A crystal with a chosen effective electron mass among crystals that contain potassium

Among 14 crystals that contain potassium, we look for a crystal whose effective electron mass equals 0.16 mₑ within 0.03 mₑ. Each candidate is calculated in turn with PBEsol in GPAW 26.7.0. Earlier calculations provide the band gap for every candidate, as the following table shows.

```
candidate          band gap (eV)
KNa4LiSb2 (R-3m)            0.32
CsKH2F4 (I422)              6.50
KCdHCO3 (P-6m2)             1.31
K2Mg2SbP (P4mm)             1.18
RbKCd2F6 (P4/mmm)           2.94
K5AuAsP (P6_3mc)            0.48
RbKO (P4/nmm)               1.54
K4NaCuSb2 (R-3m)            0.49
KNaBr2 (P-3m1)              4.10
K6HS2Cl (C2)                2.24
K2WO4 (C2/m)                4.55
K3SiBr7 (P4/mbm)            1.77
K2PdF6 (Fm-3m)              2.16
RbKS (P4/nmm)               2.18
```

In earlier results for crystals that contain potassium, the effective electron mass is mostly larger where the band gap is larger. This guides which candidate we examine next. Starting with RbKO, we find an effective electron mass of 0.41 mₑ. Since the result is too high, the next candidate has a smaller band gap. For K4NaCuSb2 (0.49 eV), we obtain 0.17 mₑ. This crystal therefore matches the target of 0.16 mₑ, and the search stops after two runs.